The task is to pick from 13 crystals of four elements one whose volume per atom is 15.627 Å³, to within 0.200 Å³. I run rSCAN calculations in VASP 6.6.1 for one candidate after another. For every candidate the mean atomic mass is known beforehand:

```
candidate  structure  mean atomic mass (u)
YRe2SiC         Cmcm                100.28
Zr2GeSnO8       Cmm2                 41.81
TiSnPb2O6     P4/mmm                 67.70
BaTi2PbO6     P4/mmm                 53.63
LaRe2SiC        Cmcm                110.29
ScAlIn2N4       Cmmm                 44.70
Y2AsPO8        I-4m2                 34.31
YSc3In2N6       Amm2                 44.79
LaNi2B2C      I4/mmm                 48.32
Ag6AsPS6          R3                 67.53
Sr2HfSnO6       I4/m                 56.84
NaLaZr2O6      Fm-3m                 44.03
GaInCu2O4      P-3m1                 46.95
```

In earlier results for crystals of four elements, the volume per atom is mostly larger when the mean atomic mass is higher. This tells me which candidate to try.

My first choice is Y2AsPO8, which gives 12.506 Å³. The result is below the target. Next I try Sr2HfSnO6, whose mean atomic mass is higher (56.84 u), and obtain 13.392 Å³. Too low. I move to a higher mean atomic mass and choose TiSnPb2O6 (67.70 u), which gives 12.754 Å³. Contrary to the rule of thumb, TiSnPb2O6 brings me further from the target. I note that the mean atomic mass is not all that counts and carry on. To bring the value up I need a higher mean atomic mass, so I calculate YRe2SiC (100.28 u) and find 15.505 Å³. This crystal is the answer, and I need no further candidates.